The question addressed here is which biaxial strain in the (001) plane yields a strain normal to the plane of -1.79 % for Ag (fcc), within 0.20 %. It is answered by PBEsol calculations in the unnamed code. The set of settings for which runs are possible is limited to -1.5, -0.75, +0.75 and +1.5 %.

The initial run is performed at -0.75 % and gives 1.22 %.

The last value was found to be too high. This points to the side of +0.75 %, because a crystal that is stretched in a plane usually gets thinner across it, and a value of -1.23 % was obtained with that setting.

The previous step went in the right direction but not far enough. The next calculation is therefore performed further on, at +1.5 %, and gives -2.25 %.

The search was ended without a match. Although -1.79 % lies between the results of +0.75 % and +1.5 %, adjacent in the set of available settings, both deviate by more than the tolerance. The nearest value, -2.25 %, was obtained with +1.5 %, and interpolation places the target at about +1.16 %.